Using r2SCAN+D4 in the unnamed code, we calculate the formation energy of candidates from a set of 11 crystals that contain strontium, one at a time, until one lies within 0.0500 eV/atom of -1.0120 eV/atom. From earlier calculations we already know the mean nearest-neighbour distance of every candidate. The values are collected here:

```
candidate           mean nearest-neighbour distance (Å)
Ba2Sr2P2O (I4/mmm)                               2.8056
SrZn2O3 (Immm)                                   2.0979
Sr2As (I4/mmm)                                   3.1818
BaSrCu2S2F2 (P4mm)                               2.4468
SrCd2O3 (Immm)                                   2.2792
BaSrO4 (Cmmm)                                    1.8662
Sr2NF (Fd-3m)                                    2.6105
Sr3SiO (Pnma)                                    2.6763
SrSi2 (P4_332)                                   2.6729
SrBi2O6 (P-31m)                                  2.1580
Sr3Al2O6 (I4/mmm)                                2.0310
```

Within crystals that contain strontium, earlier results link the two properties. Crystals with a larger mean nearest-neighbour distance mostly have a higher formation energy, and we pick the next candidate with this in mind.

Our first candidate, SrZn2O3, gives a formation energy of -2.1005 eV/atom. The value is below the target, so we go to a larger mean nearest-neighbour distance. Sr3SiO, with 2.6763 Å, gives -1.5009 eV/atom. A linear estimate from the last two results points to a mean nearest-neighbour distance of roughly 3.1479 Å. The closest candidate left is Sr2As, at 3.1818 Å, which gives -1.0430 eV/atom. With this result, the crystal we were after has been found.